Task: find the pressure at which CaOsSeO2 (P4/mmm) has a change in volume per atom of -5.7 % (tolerance 0.4 %). Method: PBE, in GPAW. Runs can be made only at 3, 6, 9 and 12 GPa.

Starting at 3 GPa: -2.9 %. Since the first run already sat at an end of the range and came out too high, every remaining candidate lies on one side of it. Next: 9 GPa. Result: -7.8 %. The last two runs, joined by a straight line, put the target near 6.4 GPa. Run at 6 GPa, the closest available: -5.4 %. The result lies within the tolerance around the target -5.7 %. The search stops after three runs.